Among 11 films with (11-20) faces, a crystal is sought whose electron affinity is 2.901 eV, to within 0.080 eV. For this purpose the electron affinity is calculated candidate by candidate with LDA using Quantum ESPRESSO. The geometries had been obtained in advance by relaxation with PBEsol.

Earlier calculations provide the band gap for every candidate. These values are collected in the following table.

\begin{tabular}{lrrr}
\hline
candidate & crystal structure & film & band gap (eV) \\
\hline
SiC(11-20) & wurtzite & 12.3 Å, H-capped & 2.534 \\
GeSiC2(11-20) & R3m & 9.5 Å, H-capped & 2.083 \\
HfTeO(11-20) & P3m1 & 8.8 Å & 1.030 \\
CdS(11-20) & – & 8 Å, S at the surface & 1.730 \\
NaYSO(11-20) & P3m1 & 4.2 Å & 2.594 \\
Cd2TeS(11-20) & – & 8 Å, Te at the surface & 1.731 \\
InAlSb2(11-20) & R3m & 11.2 Å & 0.534 \\
Al5SbAs4(11-20) & R3m & 8.2 Å & 0.872 \\
ScAlMgO4(11-20) & R3m & 8.1 Å & 3.643 \\
CdSe(11-20) & wurtzite & 4.3 Å & 2.027 \\
Pb2TeS(11-20) & R-3m & 8.7 Å & 0.992 \\
\hline
\end{tabular}

In earlier results for films with (11-20) faces, the electron affinity mostly falls as the band gap rises, a larger band gap going with a smaller electron affinity. This trend guides the selection.

The search begins with CdSe(11-20), and its electron affinity is found to be 4.066 eV. To lower the result, a crystal with a larger band gap is required, and ScAlMgO4(11-20), with 3.643 eV, is selected. It gives 2.356 eV. Since the value falls short of the target, a candidate with a smaller band gap is chosen, namely NaYSO(11-20) (2.594 eV). The calculation yields 2.535 eV. A crystal with a smaller band gap is needed because the last value is too low. The choice falls on GeSiC2(11-20) (band gap 2.083 eV), which gives 2.863 eV. This crystal meets the target of 2.901 eV within the tolerance and is thus the one that was sought. The search required four runs.